**Searching crystals of space group R-3m for a target mean nearest-neighbour distance**

We search 11 crystals of space group R-3m for one with a mean nearest-neighbour distance of 1.9091 Å, within 0.0300 Å, computing candidates one by one with PET-OMAD-S in UPET. For guidance, the known mean atomic mass of every candidate is listed here.

```
candidate  mean atomic mass (u)
K4PCl                      37.1
Ca2HN                      23.8
LiGaO2                     27.2
Sr2N                       63.1
Al3Cu                      36.1
PdIr                      149.3
TiAl4                      31.2
HfTiCN                     63.1
YAlN2                      36.0
ZrZnH6                     20.3
LiVO2                      22.5
```

For crystals of space group R-3m, earlier results mostly pair a higher mean atomic mass with a larger mean nearest-neighbour distance. Candidates are picked with this in mind.

1. The first candidate is HfTiCN, with a mean nearest-neighbour distance of 2.1841 Å.
2. With the result too high, we turn to K4PCl, which has a lower mean atomic mass (37.1 u). Result: 3.1721 Å.
3. The result of K4PCl moved away from the target, against the rule of thumb, so mean atomic mass is not all that counts. The search continues. With the result too high, we turn to ZrZnH6, which has a lower mean atomic mass (20.3 u). Result: 1.8975 Å.

That matches the target of 1.9091 Å, and the search among crystals stops here.